Searching among crystals of space group Pm for a particular Young's modulus

Which of 10 crystals of space group Pm has a Young's modulus of 88.0 GPa, within 7.0 GPa? I calculated the Young's modulus with PET-OMat-S in UPET 0.3.1, one candidate at a time. The table below lists the formation energy for every candidate, taken from earlier calculations.

```
candidate	formation energy (eV/atom)
GaIn3Sb3N	0.054
Zr2TiPdSi4	-0.663
ScZnAlSnN4	-0.730
ZnCd7Te4Se2S2	-0.526
Ga8As3P5	-0.374
Al5Ga2InAs6P2	-0.433
CoPd3Pt2Si3	-0.565
HfMoCN	-0.627
Al2Ga7InAs10	-0.342
Co3PdSi4	-0.505
```

To pick the next candidate, I leaned on a pattern seen in earlier results for crystals of space group Pm: where the formation energy is higher, the Young's modulus is mostly lower.

1. The search opens with Zr2TiPdSi4, whose Young's modulus turns out to be 134.9 GPa.
2. That is too high, so next comes a crystal with a higher formation energy: CoPd3Pt2Si3, with −0.565 eV/atom. It gives 120.0 GPa.
3. By a straight line through the last two points, the target should lie at a formation energy near −0.355 eV/atom. I chose Al2Ga7InAs10 (−0.342 eV/atom) and got 90.4 GPa.

The result for Al2Ga7InAs10 is 90.4 GPa, close enough to 88.0 GPa, after three runs in total.